## Search over pressure for a target density of ZnS (P6_3mc)

Using LAMMPS with Stillinger-Weber, we change the pressure for ZnS (P6_3mc) until its density lies within 0.01 g/cm³ of 4.37 g/cm³. Calculations are limited to the settings 0, 2, 4, 6 and 8 GPa.

The first run, at 0 GPa, gives 4.10 g/cm³. The current result is too low. Because pressure raises the density, the step goes to 2 GPa. It gives 4.19 g/cm³.

From a straight line through the last two points, the target lies at about 6.0 GPa. At 6 GPa, the nearest available setting, the run gives 4.31 g/cm³. The linear estimate from the last two runs is about 8.0 GPa, so the next run is at 8 GPa, the closest available setting: 4.36 g/cm³. The result is close enough to 4.37 g/cm³, and the search ends here.